Selection among crystals of space group P1 that contain oxygen of a crystal with a prescribed bulk modulus

The aim is to identify, among 11 crystals of space group P1 that contain oxygen, one with a bulk modulus of 47.8 GPa within 3.0 GPa. The candidates are calculated one after the other with SevenNet-l3i5+D3(BJ) in SevenNet. From earlier calculations, the volume per atom is known for each of the candidates. The table below gives these values.

| candidate | volume per atom (Å³) |
|---|---|
| Si2GeSnO8 | 16.38 |
| Mg3Ti2ZnSi2O12 | 10.95 |
| HfSi2PbN4O2 | 14.23 |
| Ba3SrSn4O8 | 19.21 |
| AlIn3P2O10 | 12.63 |
| ZrHfSi2N4O2 | 14.12 |
| AlInPO5 | 11.84 |
| Al3InP2O10 | 10.43 |
| BaSr3Sn4O8 | 17.89 |
| ZrHf2Si3O12 | 16.65 |
| Ta6NbSbN8O8 | 13.66 |

The selection makes use of the observation, from earlier results for crystals of space group P1 that contain oxygen, that a larger volume per atom is mostly accompanied by a lower bulk modulus. The search begins with Al3InP2O10, and its bulk modulus is found to be 104.8 GPa. The value is too high. The next candidate is therefore Ta6NbSbN8O8, whose volume per atom is larger, at 13.66 Å³, and for which 204.9 GPa is obtained. The result obtained for Ta6NbSbN8O8 does not follow the expected trend and moves away from the target. Hence the volume per atom is not all that counts, and additional candidates are calculated. To lower the result, a crystal with a larger volume per atom is required, and Ba3SrSn4O8, with 19.21 Å³, is selected. It gives 46.1 GPa. The target is met by Ba3SrSn4O8, for which 46.1 GPa is obtained. In all, three runs were required.